## Search among crystals of two elements for a crystal with the wanted density

Among 10 crystals of two elements, we look for one whose density equals 17.02 g/cm³, within 0.40 g/cm³, calculating one candidate after another with PBE in VASP 6.6.1. The table below lists the known mean atomic mass for every candidate.

| candidate | mean atomic mass (u) |
|---|---|
| RbPt3 (Cu3Au type) | 167.7 |
| BeGa2 (P6/mmm) | 49.5 |
| Si2As3 (R-3c) | 56.2 |
| MgRe (P6/mmm) | 105.3 |
| Zr2B (CdI2 type) | 64.4 |
| TiTe2 (P6_3/mmc) | 101.0 |
| CuPt6 (P6/mmm) | 176.3 |
| InAg (CsCl type) | 111.3 |
| Si2P (P-6m2) | 29.0 |
| LiF (Amm2) | 13.0 |

The search draws on earlier results for crystals of two elements, which show that a higher mean atomic mass mostly comes with a higher density.

We start with BeGa2, which gives 5.27 g/cm³.

Since the value is too low, the next choice is CuPt6, with a higher mean atomic mass of 176.3 u. The calculation returns 17.23 g/cm³.

This meets the target of 17.02 g/cm³, and the search stops after two runs.